Here is the search for a minimum optical phonon frequency of 105.38 cm⁻¹, within 3.00 cm⁻¹, among 12 crystals of space group I4_1/a that contain oxygen. The minimum optical phonon frequency was calculated for one candidate at a time, with PBEsol in the unnamed code.

The candidates' volumes per atom, from calculations done earlier, are set out in this table:

| candidate | volume per atom (Å³) |
|---|---|
| SrWO4 | 14.4 |
| TiGeO4 | 9.4 |
| BaWO4 | 16.4 |
| LaNbO4 | 13.8 |
| ZrGeO4 | 10.4 |
| CaWO4 | 12.8 |
| LuNbO4 | 11.7 |
| ThGeO4 | 12.6 |
| HfSiO4 | 9.7 |
| NbO2 | 11.6 |
| MoPbO4 | 14.7 |
| ScNbO4 | 10.7 |

Within crystals of space group I4_1/a that contain oxygen, earlier results point to a lower minimum optical phonon frequency for those with a larger volume per atom in most cases, so I used that as a guide. First up was LaNbO4, at 78.87 cm⁻¹. With the result too low, I turned to LuNbO4, which has a smaller volume per atom (11.7 Å³), and obtained 99.76 cm⁻¹. Drawing a straight line through the two latest results gives about 11.1 Å³ for the volume per atom. ScNbO4, at 10.7 Å³, is the nearest of the remaining crystals, and its result was 104.01 cm⁻¹. This crystal fits the target, so no further candidates needed checking.